Here we search 10 crystals of four elements for an effective electron mass of 0.196 mₑ, to within 0.040 mₑ. Each candidate is calculated in turn with WC, using Quantum ESPRESSO 7.5. Structure relaxation was done separately, with PBEsol, ahead of the calculations reported here.

For every candidate, earlier calculations provide the minimum direct gap, listed below.

```
candidate,minimum direct gap (eV)
Mg2GeSnO6 (R3),3.3
Hf2ZnCdO6 (R3),3.5
Li2NbAsO6 (R3),3.0
Y2SiGeO7 (Cm),4.5
LuYAl2O6 (P4/mmm),3.6
LaYAl2O6 (R32),4.6
ZnCdSn2O6 (R3),1.2
YGa4InN6 (P3m1),0.7
HgPb4SeS4 (Cm),0.8
Rb2BrClO6 (Cm),3.9
```

In earlier results for crystals of four elements, a larger effective electron mass mostly came with a larger minimum direct gap, so the minimum direct gap serves as a guide. For the first candidate, YGa4InN6, the calculated effective electron mass is 0.137 mₑ. Since the value falls short, we turn to HgPb4SeS4, with a larger minimum direct gap of 0.8 eV. The result is 0.213 mₑ. That matches 0.196 mₑ closely enough, so this crystal is the one.